This search looks for a crystal among 8 crystals that contain boron whose minimum optical phonon frequency comes to 163.24 cm⁻¹, to within 6.00 cm⁻¹. Each is calculated in turn with PBEsol in VASP 6.6.1. Earlier calculations supply volume per atom for all candidates, listed below.

```
candidate,structure,volume per atom (Å³)
MoB,I4_1/amd,10.2
B2PN,P3m1,8.7
B2S3,P3_121,17.4
In2BAs2P,I-4m2,21.9
NiB,NiAs type,8.3
Al3BSb4,Amm2,26.3
AlB4N5,R3m,6.7
TiBN2Cl,I-4m2,11.8
```

Guide for the selection: in earlier results for crystals that contain boron, volumes per atom and minimum optical phonon frequencies mostly move in opposite directions.

Starting with NiB, the minimum optical phonon frequency comes out as 210.33 cm⁻¹. Result too high. Next candidate TiBN2Cl, volume per atom 11.8 Å³, larger than before. Result 167.99 cm⁻¹. Match found after two runs: this is the crystal that was sought.